Density among crystals of space group P2_1/m that contain sulfur

Out of 8 crystals of space group P2_1/m that contain sulfur, which one has a density of 6.47 g/cm³ (within 0.10 g/cm³)? To find out, we calculated the density for the candidates one after the other, using PBE in GPAW. We already have the mean atomic mass for all candidates. It is given in the following table.

| candidate | mean atomic mass (u) |
|---|---|
| Mo2S3 | 57.6 |
| ZrHfS4 | 66.3 |
| Mo2SbS2 | 75.6 |
| LiSbS2 | 48.2 |
| NbMoS3 | 57.0 |
| BaCSNCl | 46.2 |
| Re2SbS2 | 111.7 |
| ZrTiS4 | 44.6 |

Our choice was guided by earlier results for crystals of space group P2_1/m that contain sulfur, where those with a higher mean atomic mass mostly also have a higher density. First we calculated LiSbS2: 3.67 g/cm³. This is lower than we want, so we went to Mo2SbS2, whose mean atomic mass of 75.6 u is higher. We get 6.51 g/cm³. This crystal fits the target of 6.47 g/cm³, and the search ends after two runs.